Here is the question. At which biaxial strain in the (0001) plane does the birefringence of InF3 (R-3c) reach 0.0113, within 0.0005? We answer it with PBEsol calculations in Quantum ESPRESSO 7.5. The catch is that runs exist for -1.5, -0.75, 0, +0.75 and +1.5 % and for nothing in between.

At 0 %, the first run gives 0.0141. The value is above the target. We do not yet know the direction, so the next run is at -1.5 %. That gives 0.0189. Draw a straight line through the last two runs. It hits the target at about +0.88 %. The nearest setting we can use is +0.75 %, and it gives 0.0115. That result falls inside the tolerance. The search ends here, with three runs in total.

Here are all the runs from above, in the order they were made.

| strain (%) | birefringence, extraordinary less ordinary index |
|---|---|
| 0 | 0.0141 |
| -1.5 | 0.0189 |
| 0.75 | 0.0115 |